## The maximum atomic spin moment of films with (111) faces and the search for a target value

Using PBE in SIESTA 5.4.2, we calculate the maximum atomic spin moment of 10 films with (111) faces one by one until a value of 0.85 μB, within 0.09 μB, is found.

The table below lists the density of states near the Fermi level of each candidate, as known from earlier calculations.

```
candidate,crystal structure,film,DOS within 0.2 eV of the Fermi level (states/eV per atom)
Ni2Cu(111),–,"12 Å, Cu at the surface",1.292
Ni2MoSi3(111),–,"13 Å, Mo at the surface",0.471
MnNi6Pt(111),–,"8 Å, Mn at the surface",1.272
Ni3Pt(111),Cu3Au type,8.4 Å,1.675
Fe2Co3Ni3(111),–,"8 Å, Co at the surface",0.968
Fe3Pd(111),Cu3Au type,6.5 Å,1.287
Co3Ru2(111),–,"10 Å, Ru at the surface",1.388
Ti4Ta2Ni3(111),–,"10 Å, Ta at the surface",1.573
Co(111),fcc,8.1 Å,0.788
CoNi(111),–,"8 Å, Ni at the surface",1.406
```

Earlier results for films with (111) faces show that those with a higher density of states near the Fermi level mostly have a smaller maximum atomic spin moment. We use this to guide the choice among the candidates.

Our first calculation is for CoNi(111), and the result is 1.70 μB.

Since the value is too high, we choose Ni3Pt(111), which has a higher density of states near the Fermi level of 1.675 states/eV per atom. The calculation yields 0.79 μB.

Since the result falls within the tolerance, the search ends with this crystal.